**Strain along [0001] under uniaxial stress as a control on the volume per atom of GaIn7Sb7As (R3m)**

We ask at which strain along [0001] under uniaxial stress the volume per atom of GaIn7Sb7As (R3m) reaches 35.36 Å³, within 0.04 Å³, and answer with PET-OMat-S calculations in UPET. Runs are available at -2.4, -1.2, 0, +1.2 and +2.4 % and at no other setting.

We start at -1.2 % and obtain 34.66 Å³. The value so far is too low. Since stretching a crystal usually gives it more volume, the search moves to +1.2 %, which gives 35.11 Å³. Drawing a straight line through the last two results places the target near +2.5 %. We take +2.4 %, the nearest setting we can use, and obtain 35.35 Å³. This meets the target: at +2.4 %, the value is 35.35 Å³, after three runs in total.

We collect all runs in the following table, in the order in which they are made.

```
strain (%)  volume per atom (Å³)
-1.2                       34.66
1.2                        35.11
2.4                        35.35
```